Which of the films with (11-20) faces has the electron affinity we want

I used HSE06@PBE in GPAW to find which of 8 films with (11-20) faces reaches an electron affinity of 3.452 eV. The tolerance was 0.030 eV, and each run covered one candidate. The geometries come from an earlier relaxation with PBEsol. That is not the method behind the values here. From earlier calculations we have the band gap for each candidate:

```
candidate            crystal structure                    film  band gap (eV)
Cd2TeSe(11-20)                    P3m1                   8.9 Å            2.2
In2AsP(11-20)                     P3m1                   4.2 Å            2.5
Al4Ga2Bi3Sb3(11-20)                  –  9 Å, Bi at the surface            1.0
LiAlO2(11-20)                     R-3m                   4.2 Å            4.2
Al2O3(11-20)                       R3m                   7.5 Å            5.0
ZnCdSeS(11-20)                    P3m1                   8.0 Å            2.8
ZnSe(11-20)                   wurtzite                   7.9 Å            3.2
Al2InP3(11-20)                    P3m1                   7.9 Å            2.1
```

Earlier results for films with (11-20) faces show that those with a larger band gap mostly have a smaller electron affinity. I used that to choose among the candidates. The first candidate is Cd2TeSe(11-20). Its electron affinity comes out as 3.800 eV. Too high, so I picked ZnSe(11-20), whose band gap is larger at 3.2 eV. Its result is 3.340 eV. The last two results, on a straight line, reach the target at a band gap near 3.0 eV. Among the candidates left, ZnCdSeS(11-20) is nearest with 2.8 eV. It comes out at 3.697 eV. I stopped the search after three runs without a match. We were aiming for 3.452 eV. The results and the search rule put the wanted band gap between 2.8 eV and 3.2 eV. No candidate left untried has a band gap in that window. The closest was ZnSe(11-20), with 3.340 eV.